# Search among phosphorus-doped crystals for a target substitution energy

This search runs through 10 phosphorus-doped crystals one at a time, calculating the substitution energy with SevenNet-l3i5 in SevenNet 0.13.0, until one gives 2.6 eV within 0.2 eV.

The table lists the change in volume per atom of every candidate, taken from earlier calculations.

| candidate | crystal structure | defect | change in volume (%) |
|---|---|---|---|
| SiGe | P3m1 | P-doped, cell of 24 atoms | -0.655 |
| ZrHfTi2O8 | Pmm2 | P-doped, cell of 24 atoms | 13.841 |
| Ba3In2SeO5 | P4/mmm | P-doped, cell of 44 atoms | -0.137 |
| Cd2SeS | P3m1 | P-doped, cell of 36 atoms | 0.422 |
| Ta3Al3N8 | R-3m | P-doped, cell of 28 atoms | 3.451 |
| TaNbC | P3m1 | P-doped, cell of 27 atoms | 2.932 |
| GeSnO4 | Cmmm | P-doped, cell of 24 atoms | 6.495 |
| Si3Ge5 | Cm | P-doped, cell of 32 atoms | -0.674 |
| Mg2ZnCdO4 | P3m1 | P-doped, cell of 32 atoms | 2.924 |
| Cu8SbAs3 | Amm2 | P-doped, cell of 24 atoms | -0.854 |

Earlier results for phosphorus-doped crystals show that those with a larger change in volume per atom mostly have a higher substitution energy. This guides the choice of candidates. The calculation for P-doped Si3Ge5 comes first and yields 0.0 eV. The result falls short of the target. Next comes P-doped TaNbC, whose change in volume per atom is larger at 2.932 %. Result: 1.0 eV. Below target, so the next candidate is P-doped GeSnO4, with a larger change in volume per atom of 6.495 %. It gives 5.1 eV. By a linear estimate, the target corresponds to a change in volume per atom of about 4.322 %. Among the remaining crystals, P-doped Ta3Al3N8 at 3.451 % is closest. It gives 2.7 eV. This crystal is the one sought, and the search stops after four runs.